Search over biaxial strain in the (0001) plane for a wanted volume per atom in NiSe (NiAs type)

Goal: the biaxial strain in the (0001) plane at which NiSe (NiAs type) has a volume per atom of 15.271 Å³, within 0.030 Å³. Calculations with PET-OMat-S in UPET. Choice of setting is restricted to -2, -1, 0, +1 and +2 %.

Beginning at 0 %: 15.393 Å³.

The result so far is too high, and stretching a crystal usually gives it more volume. −1 % is therefore next and gives 15.253 Å³.

This lies within tolerance. No further runs are needed.

By interpolation between runs, 15.271 Å³ itself lies at about −0.87 %.